Finding a crystal with a given transverse speed of sound among crystals of two elements

Among 12 crystals of two elements, we look for one whose transverse speed of sound equals 2.60 km/s to within 0.08 km/s. The transverse speed of sound is calculated with PBEsol in the unnamed plane-wave code, one candidate after another. The table below gives the mean nearest-neighbour distance of every candidate, taken from earlier calculations.

```
candidate	structure	mean nearest-neighbour distance (Å)
InS	rock salt	2.79
VAg3	P4/mmm	2.77
Ca2Ge	antifluorite	3.08
TaNi3	I4/mmm	2.54
LaSb	rock salt	3.23
V7Ni	I4/mmm	2.51
VO	Pm-3m	1.94
CoRu	Cmcm	2.39
Re3W	P4/mmm	2.69
Sc6O	P-31m	2.22
Si7Sn	Pm	2.37
Ru4W	I4/m	2.65
```

Our choice is guided by earlier results for crystals of two elements, in which a larger mean nearest-neighbour distance mostly went along with a lower transverse speed of sound. Our first choice is Si7Sn, for which we obtain 4.06 km/s. This is too high, so a crystal with a larger mean nearest-neighbour distance is chosen next: InS, with a mean nearest-neighbour distance of 2.79 Å. It gives 1.63 km/s. The straight line through the two most recent results reaches the target at a mean nearest-neighbour distance of about 2.62 Å. Choosing the nearest remaining crystal, Ru4W with 2.65 Å, we find 3.49 km/s. If we draw a straight line through the last two results, the target falls at a mean nearest-neighbour distance of roughly 2.72 Å. The closest remaining candidate is Re3W, at 2.69 Å, which yields 2.49 km/s. At this point the search can go no further. The rule we have followed, together with what the calculations have shown, puts the mean nearest-neighbour distance of the wanted crystal somewhere between 2.65 Å and 2.69 Å, yet none of the remaining candidates lies there. Of everything computed in the four runs, the value for Re3W came closest, at 2.49 km/s.